At which biaxial strain in the (010) plane does the in-plane stress of BaZr2PbO6 (Pmm2) reach -9.570 GPa, to within 0.800 GPa? We answer this with PBE calculations in VASP. Runs are possible only at the following settings: -3, -1.5, +1.5 and +3 %.

Starting at +1.5 %, we get 3.254 GPa. The value so far is too high. Since more stretching needs more tensile stress, the next run uses -1.5 %, which gives -4.333 GPa. A straight line through the last two runs reaches the target at about -3.6 %. The nearest available setting is -3 %, which gives -9.607 GPa. That is close enough to the target of -9.570 GPa, and the search stops.